Calculations with MACE-MPA-0 in MACE are used to find the thickness of a film with (100) faces at which the mean nearest-neighbour distance of LaY3P4 (I4/mmm) is 2.8135 Å, within 0.0003 Å. Calculations can be carried out only at 5.8, 8.7, 11.6 and 14.4 Å.

The search begins at 14.4 Å, where the value is 2.8206 Å. The search began at an extreme of the available settings. The value obtained there was too high, which leaves only settings on one side. Of these, 8.7 Å is taken next and gives 2.8130 Å.

Since the results at 8.7 Å and 14.4 Å bracket the target, an intermediate setting, 11.6 Å, is chosen next. The value there is 2.8137 Å. With this result inside the tolerance, the search ends.